For Co2AgPd (P-6m2), we search for the strain along [1-100] under uniaxial stress that yields a volume per atom of 14.10 Å³ within 0.01 Å³, running MACE-MPA-0 calculations in MACE 0.3.16. Only the settings -1.6, -0.8, 0, +0.8 and +1.6 % enter the calculations, so the answer must come from among them.

At 0 %, the first calculation yields 14.06 Å³. The value so far is too low. Since stretching a crystal usually gives it more volume, the search moves to +1.6 %, which gives 14.14 Å³. A linear estimate places the target at about +0.80 %. Taking the nearest available setting, +0.8 %, we obtain 14.10 Å³. This value, 14.10 Å³ at +0.8 %, meets the target, and the search stops.

All of these runs appear in the following table, in the order in which they were carried out.

| strain (%) | volume per atom (Å³) |
|---|---|
| 0 | 14.06 |
| 1.6 | 14.14 |
| 0.8 | 14.10 |